The search asks which of 12 crystals of space group P3m1 has a volume per atom of 12.50 Å³, within 0.60 Å³. The volume per atom is calculated with CHGNet 0.3.0 in the chgnet package, one candidate at a time.

Each candidate's mean atomic mass was already known, and these values are collected below.

```
candidate   mean atomic mass (u)
NbSiC2                      36.3
Sc2AlGaN4                   30.3
Al3CoCu                     40.7
Si3GeSnC3                   39.0
MgPbTeSe                   109.5
Ga2InAs2P                   72.5
ScGa2InN4                   44.4
Ga3AsP2                     57.7
TiNbVN3                     39.0
Ti2TaWN4                    64.6
ZnHgSeS                     94.3
Zn2BeTeSe2                  70.9
```

For crystals of space group P3m1, earlier results show that the mean atomic mass and the volume per atom mostly rise together, with a higher mean atomic mass usually meaning a larger volume per atom. This pattern guided which candidates were tried. The search starts with Zn2BeTeSe2, whose volume per atom comes out at 23.12 Å³. To bring the value down, the search turns to NbSiC2, which has a lower mean atomic mass of 36.3 u. Its result is 12.28 Å³. This crystal is therefore the one the search was looking for, found after two runs.